The target is an ionisation energy of 4.72 eV, within 0.03 eV, among 9 films that contain silicon. Each candidate is calculated in turn with r2SCAN, using GPAW. The table lists the band gap for each candidate, known from earlier calculations.

```
candidate,crystal structure,film,band gap (eV)
K2SiF6(110),Fm-3m,8.6 Å,7.857
Si2GeSnC2(010),Cm,6.9 Å,0.373
Si3Sn(110),C2/m,"7.7 Å, H-capped",1.893
SiGe5(010),Imm2,"6.1 Å, H-capped",1.657
TiSiC2(11-20),P3m1,4.9 Å,0.592
Si2Ge(010),Imm2,"11.7 Å, H-capped",1.179
SiGe2(001),C2/c,"9.7 Å, H-capped",1.226
Ba2Si(111),antifluorite,18.5 Å,0.348
Si2GeC(110),I-42d,3.5 Å,0.879
```

For films that contain silicon, earlier results show that the ionisation energy is mostly higher where the band gap is larger. This rule guides which candidate comes next. Starting with K2SiF6(110) gives 8.73 eV. Since the result exceeds the target, Si3Sn(110) follows, its band gap being smaller at 1.893 eV. The result is 5.13 eV. Joining the two latest results by a straight line points to a band gap of roughly 1.214 eV. SiGe2(001), with 1.226 eV, is nearest among those left and yields 4.71 eV. This crystal matches the target of 4.72 eV and is the one that was looked for. The search ends after three runs.